Among 14 crystals that contain manganese, which one has a Fermi velocity equal to 4.6 ×10⁵ m/s, to within 0.1 ×10⁵ m/s? We answer this by calculating the Fermi velocity of candidates in turn, using PBE in CP2K 2026.2. The crystal structures had been relaxed beforehand with LDA. The table lists the candidates together with their mean atomic masses, which are already known.

| candidate | structure | mean atomic mass (u) |
|---|---|---|
| MnAl2Ni | P4/mmm | 41.90 |
| MnIr | P4/mmm | 123.58 |
| MnCrGa2 | Heusler | 61.59 |
| MnW3 | R-3m | 151.61 |
| Mn2CO | R-3m | 34.47 |
| Mn2FeNi | P4/mmm | 56.10 |
| Mn2SeO | I-4m2 | 51.21 |
| MnPt3 | Cu3Au type | 160.04 |
| Ta2MnFe | P4/mmm | 118.17 |
| MnFe3 | P-6m2 | 55.62 |
| MnCrGe2 | Heusler | 63.05 |
| MnNi2Cu | Cmmm | 58.97 |
| MnFe3 | P4/mmm | 55.62 |
| MnZn2Ni | P4/mmm | 61.10 |

We are guided by earlier results for crystals that contain manganese: within this group, a higher mean atomic mass mostly goes with a higher Fermi velocity.

1. Starting with MnFe3 (P-6m2), the calculation gives 3.3 ×10⁵ m/s.
2. To bring the value up, we move to Ta2MnFe, whose mean atomic mass of 118.17 u is higher. Its result is 3.8 ×10⁵ m/s.
3. Too low, so a higher mean atomic mass is wanted. We take MnW3 (151.61 u), which yields 4.6 ×10⁵ m/s.

This is the crystal we were looking for, so the search ends here.